Calculations with PBEsol in VASP 6.6.1 serve to establish the biaxial strain in the (010) plane at which PtRuRe2Si2 (Pmn2_1) attains a density of 14.646 g/cm³, within 0.010 g/cm³. The available runs are restricted to the settings -0.8, 0, +0.8 and +1.6 %.

The first run, at +1.6 %, gives 14.582 g/cm³. The last value was too low. Because stretching a crystal usually lowers its density, the search continued at 0 %, where the value is 14.714 g/cm³. The last two results, joined by a straight line, reach the target at roughly +0.82 %. At +0.8 %, the nearest available setting, the result is 14.643 g/cm³. The value is within the tolerance of the target, so the search stops here, after three runs in total.